**Strain along [100] under uniaxial stress and the mean nearest-neighbour distance of ScInN2 (P4/mmm)**

This section determines, by PET-MAD-S 1.6 calculations in UPET 0.3.1, the strain along [100] under uniaxial stress for which the mean nearest-neighbour distance of ScInN2 (P4/mmm) is 2.280 Å, within 0.001 Å. The setting can take only the values -1.5, -1, -0.5 and 0 %, and no others are available for calculation.

The search begins at 0 %, where the result is 2.286 Å. At this stage the result was too high. It is known that stretching a crystal usually moves its atoms apart. Accordingly, the search moved to -1 %, where the calculated value was 2.276 Å. The straight line through the two most recent points crosses the target at about -0.60 %. A run at -0.5 %, the nearest available setting, gives 2.281 Å. As this is within the tolerance of the target value, no further runs were made. The search required three runs.

All calculations described above are summarized below in chronological order.

| strain (%) | mean nearest-neighbour distance (Å) |
|---|---|
| 0 | 2.286 |
| -1 | 2.276 |
| -0.5 | 2.281 |